We looked for the strain along [11-20] under uniaxial stress that brings the band gap of BN (P6_3/mmc) to 3.278 eV, with a tolerance of 0.008 eV, using GFN1-xTB in tblite 0.8.0. Only the settings 0, +1, +2 and +3 % were possible for the runs.

The first run, at 0 %, gives 3.348 eV. The value from the first run, at the extreme setting, was too high. With only one direction left to go, we moved on to +2 %. This run gave 3.292 eV. The direction was right but the step too short. At +3 %, further along, the result is 3.253 eV. In the end no setting worked. The settings +2 % and +3 % are neighbours, and 3.278 eV falls between their results, yet both miss the tolerance. The nearest is +2 %, giving 3.292 eV, and a linear interpolation puts the target at roughly +2.4 %.